## Finding the biaxial strain in the (0001) plane at which ScZnInO4 (R3m) reaches a target mean nearest-neighbour distance

Goal: find the biaxial strain in the (0001) plane that gives ScZnInO4 (R3m) a mean nearest-neighbour distance of 2.0182 Å, to within 0.0010 Å. Method: LDA in CP2K. The setting is limited to a fixed set. It can take 0, +1, +2 and +3 %, and nothing in between.

Starting at 0 % gives 2.0110 Å.

We try +1 % next, because the value is too low and stretching a crystal usually moves its atoms apart. The run gives 2.0182 Å. Close enough. The search stops after two runs.